I want to find which of 14 crystals that contain zinc has a minimum direct gap of 2.002 eV, within 0.070 eV. I calculate the minimum direct gap one candidate at a time with revPBE in SIESTA. Before these calculations I relaxed the structures with PBE.

I already have the mean atomic mass for all candidates, as follows.

| candidate | structure | mean atomic mass (u) |
|---|---|---|
| ZnSiO3 | C2/m | 28.3 |
| Mg3ZnSe4 | Cmmm | 56.8 |
| Zn2Al3GaO8 | Cm | 29.2 |
| Zn2Ga2O5 | P6_3/mmc | 38.9 |
| SrYTaZnO6 | F-43m | 51.9 |
| MgZn5Se3S3 | P3m1 | 57.0 |
| Zn2CdSeS2 | Imm2 | 64.4 |
| Sc2Zn2O5 | P6_3/mmc | 33.4 |
| SrLaTaZnO6 | F-43m | 56.9 |
| Zn2Al2O5 | P6_3/mmc | 29.4 |
| MgZnGe2O6 | R3 | 33.1 |
| MgZnSn2O6 | R3 | 42.3 |
| MgZnSi2O6 | R3 | 24.2 |
| Mg3ZnS4 | Cmmm | 33.3 |

I rely on a trend seen in earlier results for crystals that contain zinc: those with a higher mean atomic mass mostly have a smaller minimum direct gap.

My first calculation is for ZnSiO3. The result is 2.908 eV.

To bring the value down I go to a higher mean atomic mass: MgZnSn2O6 at 42.3 u gives 2.039 eV.

This crystal meets the target within the tolerance, and I stopped after two runs.